**Selecting from crystals of three elements by maximum zone-centre phonon frequency without LO shift**

Using PBEsol in the unnamed plane-wave code, we calculate the maximum zone-centre phonon frequency without LO shift of 10 crystals of three elements one after the other until one reaches 666.91 cm⁻¹ within 20.00 cm⁻¹.

The table below lists the volume per atom for every candidate, taken from earlier calculations.

| candidate | structure | volume per atom (Å³) |
|---|---|---|
| NiPd2Si6 | I4/mmm | 14.88 |
| Zr3Ti4N7 | C2/m | 10.44 |
| CdSnAs2 | I-42d | 27.94 |
| Ta2SiC | Pmm2 | 14.18 |
| LaGaGe | I4_1md | 22.54 |
| Al2GeC | P6_3/mmc | 13.10 |
| BaMoO4 | I4_1/a | 16.36 |
| RuWN | P4/nmm | 11.35 |
| TlHgTe | Pnma | 28.93 |
| Tl2ICl | Amm2 | 33.93 |

The choice of the next candidate follows a trend seen in earlier results for crystals of three elements: a larger volume per atom mostly comes with a lower maximum zone-centre phonon frequency without LO shift.

For Tl2ICl, our first candidate, the calculation yields 111.33 cm⁻¹. This result is too low, so we turn to a crystal with a smaller volume per atom: BaMoO4, whose volume per atom is 16.36 Å³. It gives 892.44 cm⁻¹. A straight line through the last two results puts the target at a volume per atom of about 21.43 Å³. Among the remaining candidates, LaGaGe comes nearest (22.54 Å³), and it gives 259.95 cm⁻¹. After three runs, the search ends without a match. The results so far, together with the rule that guides the search, place the wanted crystal at a volume per atom between 16.36 Å³ and 22.54 Å³, but none of the untried candidates falls in that range. The closest result belongs to BaMoO4, at 892.44 cm⁻¹.